This search looked for the strain along [111] under uniaxial stress that brought the uniaxial stress of Al2Ir (antifluorite) to 2.690 GPa, within 0.300 GPa, using r2SCAN calculations in VASP. Only -2, -1, +1 and +2 % were available as settings for the runs.

The search began at +1 %, which gave 1.378 GPa.

The value so far was too low. Since more stretching needs more tensile stress, the next run used +2 %, which gave 2.759 GPa.

This met the target within the tolerance. In all, two runs were made.

By interpolation between the runs, the value would be exactly 2.690 GPa at about +1.95 %.